The target is a strain normal to the plane of -0.6 % for HfTiO4 (C2/m), with a tolerance of 0.2 %, and the setting to be varied is the biaxial strain in the (001) plane. The calculations are done with PBEsol in VASP. Only the settings -1.6, -0.8, +0.8 and +1.6 % are available for the runs.

As a starting point, a run at -0.8 % yields 0.8 %. So far the value is too high. Since a crystal that is stretched in a plane usually gets thinner across it, the next setting should lie on the side that corrects this, and +0.8 % was chosen. It gave -0.7 %. This is close enough to the target to end the search, which took two runs in total.